Out of 12 crystals that contain indium, we look for a crystal whose minimum direct gap comes to 3.4 eV, allowing 0.1 eV. Its minimum direct gap is computed candidate by candidate with MS2 in GPAW 26.7.0. It should be kept in mind that the geometries come from a prior relaxation with r2SCAN.

We already have the mean atomic mass for all candidates, and it is listed below.

| candidate | structure | mean atomic mass (u) |
|---|---|---|
| GaIn3Te4 | I422 | 115.57 |
| AlGa4InP6 | P3m1 | 50.54 |
| ScInO3 | R32 | 41.55 |
| AlGaInAs3 | Imm2 | 72.72 |
| Al3GaIn2P6 | P3m1 | 47.18 |
| Y2ScInN4 | P4mm | 49.20 |
| YSc2InN4 | Cmmm | 43.71 |
| AlGaIn2O6 | Cm | 42.23 |
| Y2AlIn3N6 | Amm2 | 52.77 |
| In2SnF6 | Fm-3m | 51.37 |
| AlGa4InAs6 | P3m1 | 72.52 |
| AlIn2As3 | Pm | 80.23 |

Since earlier results for crystals that contain indium show that a higher mean atomic mass mostly goes with a smaller minimum direct gap, the mean atomic mass of each candidate serves as a guide in choosing which one to try. Taking In2SnF6 first, we obtain 3.2 eV. Because the last value is too low, the next candidate should have a lower mean atomic mass. Al3GaIn2P6, at 47.18 u, is chosen and yields 1.6 eV. Contrary to the rule of thumb, Al3GaIn2P6 takes us further from the target. The mean atomic mass evidently does not decide everything, and we carry on. Being below the target, the result points toward a lower mean atomic mass, so we calculate AlGaIn2O6 (42.23 u) and find 1.8 eV. That result is too low, so a crystal with a lower mean atomic mass comes next: ScInO3, whose mean atomic mass is 41.55 u. It gives 3.4 eV. This crystal is therefore the one the search was looking for.